The question is at which share of Rb replaced by Cs the mean nearest-neighbour distance of Rb2O (antifluorite) comes to 3.0709 Å, within 0.0080 Å. The runs use PBEsol in VASP 6.6.1. The available settings are 0, 12.5, 50, 75 and 100 %. No other setting can be run.

Start at 0 %. The run gives 2.9016 Å.

The first run used a setting at one end of the range. Its value was too low. Only settings on one side remain. The next run uses 12.5 %. It gives 2.9139 Å.

Right direction, too short a step. Next run further on, at 50 %: 2.9851 Å.

Drawing a straight line through the last two results points to about 95 %. The next run is at 100 %, the nearest possible. It gives 3.0666 Å.

This lies within the tolerance. The search is complete after four runs.